Finding a target band gap among crystals that contain germanium

We look for a crystal with a band gap of 3.47 eV within 0.10 eV among 9 crystals that contain germanium. Each candidate gets its own LDA calculation in GPAW 26.7.0. The calculations start from structures already relaxed with r2SCAN. For each candidate, the mean atomic mass is already known:

| candidate | mean atomic mass (u) |
|---|---|
| WSi2GeO8 (P3m1) | 36.72 |
| BeCu2GeTe2Se2 (C2) | 77.73 |
| GePbH2O4 (I-42d) | 43.23 |
| Cu2GeTeS2 (Imm2) | 65.24 |
| GeO2 (P3_121) | 34.88 |
| HfSiGe4N8 (R3m) | 43.51 |
| Ca2Ge (Pnma) | 50.93 |
| Zr6NiGe2 (P-62m) | 83.48 |
| RuGe (CsCl type) | 86.85 |

Earlier results for crystals that contain germanium show that those with a higher mean atomic mass mostly have a smaller band gap. We use this to guide the choice.

1. The search begins with Zr6NiGe2 and obtains 0.00 eV.
2. Too low, so we turn to a lower mean atomic mass and pick WSi2GeO8 (36.72 u). The result is 2.50 eV.
3. Since the value is too low, we choose GeO2, with a lower mean atomic mass of 34.88 u, and obtain 3.43 eV.

That matches the target 3.47 eV within the tolerance, and the search stops at this crystal after three runs.